Value of the strain along [1-100] under uniaxial stress for a chosen volume per atom in KLaTe2 (R-3m)

Calculations with revPBE in SIESTA are used to find the strain along [1-100] under uniaxial stress that brings the volume per atom of KLaTe2 (R-3m) to 41.336 Å³, within 0.030 Å³. Calculations are available only at the following settings: 0, +1, +2 and +3 %.

At 0 %, the first run yields 41.132 Å³. It is known that stretching a crystal usually gives it more volume. As the value is too low, the search moves to +1 % and obtains 41.331 Å³. This is within the tolerance, which ends the search after two runs.